## Searching crystals of space group P3m1 for a given mean nearest-neighbour distance

I wanted one of 9 crystals of space group P3m1 with a mean nearest-neighbour distance of 2.585 Å, within 0.020 Å. The candidates were calculated one by one with PBE in VASP. For each candidate, the mean atomic mass is already available:

```
candidate   mean atomic mass (u)
Fe2Co7Ni                      58
NbSiSnC                       63
CsAu3PCl                     132
In3CoCu                       93
TiNb3Mo2C3                    62
TaV2MoCN3                     54
NiCuMo                        73
TiTaW2N4                      82
Zn5CuTe6                      96
```

What helps here is that, in earlier results for crystals of space group P3m1, a higher mean atomic mass has mostly come with a larger mean nearest-neighbour distance. So the mean atomic mass can guide which one to check.

The first candidate is In3CoCu, and its mean nearest-neighbour distance comes out at 2.658 Å.

That's above the target. Next is NiCuMo, whose mean atomic mass is lower at 73 u, and it gives 2.574 Å.

This crystal fits 2.585 Å, which means the search is over after two runs.